Using PET-MAD-S 1.6 in UPET 0.3.1, we calculate the maximum zone-centre phonon frequency without LO shift of 14 crystals of two elements one by one until a value of 717.5 cm⁻¹, within 20.0 cm⁻¹, is found. The table below lists the mean nearest-neighbour distance of each candidate, as known from earlier calculations.

\begin{tabular}{lr}
\hline
candidate & mean nearest-neighbour distance (Å) \\
\hline
SiGe (wurtzite) & 2.402 \\
IrO2 (rutile) & 1.956 \\
RuMo (WC type) & 2.689 \\
Si3Ge (P-4m2) & 2.370 \\
NbCu (I4\_1/amd) & 2.639 \\
Ga4Ru3 (C2/m) & 2.522 \\
ZnPb (WC type) & 2.995 \\
Ru2B3 (P6\_3/mmc) & 2.051 \\
MoN (WC type) & 2.182 \\
HgTe (wurtzite) & 2.840 \\
ZrNi2 (cubic Laves) & 2.589 \\
InN (rock salt) & 2.326 \\
Ge5Pb3 (P3m1) & 2.593 \\
SrLa (R-3m) & 3.879 \\
\hline
\end{tabular}

To guide the choice, we rely on earlier results for crystals of two elements: in these, a larger mean nearest-neighbour distance is mostly found together with a lower maximum zone-centre phonon frequency without LO shift. The first candidate is NbCu. Its maximum zone-centre phonon frequency without LO shift is 217.7 cm⁻¹. To raise the value, the next candidate is Ru2B3, with a smaller mean nearest-neighbour distance, namely 2.051 Å. Its result is 722.5 cm⁻¹. Since the result falls within the tolerance, the search ends with this crystal.